Calculations with Stillinger-Weber in LAMMPS 22 Jul 2025 are used to find the pressure at which CdS (wurtzite) attains a mean nearest-neighbour distance of 2.500 Å, to within 0.003 Å. Runs can be carried out at 0, 1, 2 and 4 GPa, and at no other setting.

The first run, at 0 GPa, gives 2.527 Å.

It is known that pressure usually brings the atoms closer together. As the result so far is too high, the search moves to 1 GPa, where the value is 2.513 Å.

The last two runs, joined by a straight line, point to roughly 1.9 GPa. At 2 GPa, the closest setting that can be used, the result is 2.500 Å.

The result therefore matches the target of 2.500 Å within the tolerance, and no further runs are needed.